At which biaxial strain in its plane does the minimum direct gap of WMoTe4 (single layer) reach 1.213 eV, within 0.020 eV? Calculations with GLLB-SC in GPAW are used to answer this. The crystal structures had been relaxed beforehand with PBE. Calculations are available at -2.4, -1.2, 0, +1.2 and +2.4 % and at no other settings.

We begin at 0 %, where the calculation yields 1.490 eV.

This is too high. Since a single run does not show in which direction to move, a second run is made at +2.4 %. It gives 1.224 eV.

The search ends here. At +2.4 % the value is 1.224 eV, close enough to 1.213 eV, and two runs were made in all.